**Band gap of TeO2 (P4_32_12) as a function of biaxial strain in the (001) plane**

The target is a band gap of 2.79 eV for TeO2 (P4_32_12), to within 0.01 eV. The setting varied is biaxial strain in the (001) plane, and each run uses PBEsol in Quantum ESPRESSO 7.5. Structural relaxation preceded these calculations and was done with PBE. Runs exist for -1.6, -0.8, 0, +0.8 and +1.6 % only.

At 0 %, the starting point, the result is 2.73 eV. Since one run cannot show the direction, a second is made at −1.6 % after this low value. It returns 2.79 eV. The search is complete after two runs, since the result lies within the tolerance.